Using r2SCAN+D3(BJ) in VASP, we calculate the mean nearest-neighbour distance of candidates from a set of 9 crystals of space group Pm, one at a time, until one lies within 0.008 Å of 2.466 Å.

We already know the mean atomic mass of all candidates. Here it is:

| candidate | mean atomic mass (u) |
|---|---|
| Bi2Sb2Te5Se | 137.8 |
| Mo4Te5S3 | 93.2 |
| NbW3Te4S4 | 106.9 |
| TaNbMo2S8 | 60.2 |
| VSnSe2S2 | 65.3 |
| Ti4Te3Se5 | 80.8 |
| Nb2W2Se7S | 94.9 |
| Pt2Se3S | 109.9 |
| YTaSe2S4 | 69.5 |

We can use a trend from earlier results here. For crystals of space group Pm, those with a higher mean atomic mass mostly also have a larger mean nearest-neighbour distance.

Our first candidate, Nb2W2Se7S, gives a mean nearest-neighbour distance of 2.528 Å. To bring the result down, we choose Ti4Te3Se5, whose mean atomic mass of 80.8 u is lower. Its result is 2.616 Å. The result for Ti4Te3Se5 breaks the rule of thumb, a reminder that the mean atomic mass is not the only factor. The search continues. Since the result is too high, the next candidate should have a lower mean atomic mass. We take TaNbMo2S8 (60.2 u) and get 2.420 Å. A straight line through the last two results puts the target at a mean atomic mass of about 65.0 u. Among the remaining candidates, VSnSe2S2 comes nearest (65.3 u), and it gives 2.462 Å. This is the crystal we were looking for, so the search stops here.